Setting strain along [001] under uniaxial stress for a target volume per atom in CuSbS2 (Pnma)

The question is at which strain along [001] under uniaxial stress the volume per atom of CuSbS2 (Pnma) reaches 19.959 Å³, within 0.006 Å³. Calculations with PBEsol in VASP 6.6.1 answer it. Only the settings -0.5, 0, +0.5 and +1 % are available for runs.

At 0 % the result is 19.995 Å³. The value so far is too high. It is known that stretching a crystal usually gives it more volume. The next setting is chosen on the side this points to. That setting is -0.5 %. It gives 19.961 Å³. This is close enough to the target. No further runs are needed.